Screening crystals that contain hafnium for a set Fermi velocity

The task is to find, among 12 crystals that contain hafnium, a crystal with a Fermi velocity of 5.08 ×10⁵ m/s give or take 0.10 ×10⁵ m/s. We work through the candidates one by one, using WC in SIESTA.

We already know the mean atomic mass of all candidates, as the following table shows.

| candidate | structure | mean atomic mass (u) |
|---|---|---|
| YZrHf2 | Pmm2 | 134 |
| HfNbCN | P-6m2 | 74 |
| Hf2SiC | Imm2 | 99 |
| HfFe2W | P4/mmm | 119 |
| HfNiSi2 | P4/mmm | 73 |
| HfB | rock salt | 95 |
| HfSi | Cmmm | 103 |
| Hf2TaC | Imm2 | 137 |
| HfAu2 | I4/mmm | 191 |
| HfNbN2 | P-6m2 | 75 |
| HfSn | R-3m | 149 |
| LuZrHf2 | Pmm2 | 156 |

Earlier results show that, for crystals that contain hafnium, the Fermi velocity is mostly lower where the mean atomic mass is higher. This is the rule we use to pick candidates. We begin with HfAu2, which gives 3.08 ×10⁵ m/s. That is too low, so next we take a crystal with a lower mean atomic mass: Hf2TaC, whose mean atomic mass is 137 u. It gives 2.92 ×10⁵ m/s. Here the rule of thumb did not hold, since Hf2TaC moved the result away from the target. The mean atomic mass is only part of the picture, and the search continues. We are too low, which points to a crystal with a lower mean atomic mass. With 75 u, HfNbN2 fits, and it gives 4.70 ×10⁵ m/s. The value lies below the target, so we turn to HfNiSi2, whose mean atomic mass of 73 u is lower. It comes out at 5.14 ×10⁵ m/s. That makes this crystal the one we wanted, and the search is done.